Using PBEsol in VASP, I calculate the minimum direct gap of 15 crystals of space group I-4m2 one by one until one comes to 3.212 eV, within 0.080 eV. I list the known mean atomic mass for each candidate here.

| candidate | mean atomic mass (u) |
|---|---|
| Al2GaBiAs2 | 80.42 |
| AlB2Sb3 | 68.98 |
| ZnCd2Se3 | 87.85 |
| Ca4SbBr2N | 56.99 |
| GaIn2P3 | 65.38 |
| Sc2AgAsSe2 | 71.77 |
| BeCd2Te2Se | 94.67 |
| Ga5As4P | 67.93 |
| YAl2In2N5 | 44.25 |
| Li2MgZrO4 | 24.18 |
| Zn5TeSe4 | 77.04 |
| MgZn2O3 | 33.84 |
| Mg2Zn3SeS4 | 45.20 |
| SiGe4 | 63.72 |
| TaSi2BiO8 | 47.84 |

I choose the candidates using a trend from earlier results: among crystals of space group I-4m2, the minimum direct gap is mostly smaller where the mean atomic mass is higher.

I start with Sc2AgAsSe2. The calculation gives 1.434 eV. Since the value is too low, I move to Li2MgZrO4, whose mean atomic mass is lower at 24.18 u. The result is 3.256 eV. So this crystal is the one I wanted, and I stop here.